The aim is to identify which of 8 crystals that contain gallium has a minimum direct gap of 2.841 eV, to within 0.060 eV. The minimum direct gap is calculated with r2SCAN in VASP, one candidate at a time.

Earlier calculations provide the mean nearest-neighbour distance for every candidate. These values are collected below.

```
candidate,structure,mean nearest-neighbour distance (Å)
Ga2CS,P3m1,2.0679
Ga5B2N7,R3m,1.7768
Y3ScGa2N6,Pmmm,2.3230
AlGa2SbAs2,P3m1,2.4857
GaB2P3,Imm2,2.0322
GaBPN,Pmc2_1,1.7984
ScGaIn2N4,P3m1,2.0650
Ga5InAs6,P3m1,2.4628
```

As earlier results for crystals that contain gallium show, those with a larger mean nearest-neighbour distance mostly have a smaller minimum direct gap, and this relationship informs the order in which candidates are examined.

For GaBPN, the first crystal considered, the minimum direct gap comes out as 0.865 eV. To raise the result, a candidate with a smaller mean nearest-neighbour distance is selected, namely Ga5B2N7 (1.7768 Å). It yields 2.856 eV. The result matches the target of 2.841 eV within the tolerance, so this crystal is identified as the one sought.